The question is at which biaxial strain in the (001) plane the density of states near the Fermi level of TiAl3 (I4/mmm) reaches 0.479 states/eV per atom, within 0.008 states/eV per atom. I answered it with PBEsol calculations in FLEUR. Runs are restricted to the following settings: -3, -1.5, 0, +1.5 and +3 %.

I started at 0 %, which gives 0.436 states/eV per atom.

The value is below the target. With a single point the direction is unknown, so I tried +1.5 % next, which gives 0.481 states/eV per atom. That meets the target within the tolerance, and the search ends there.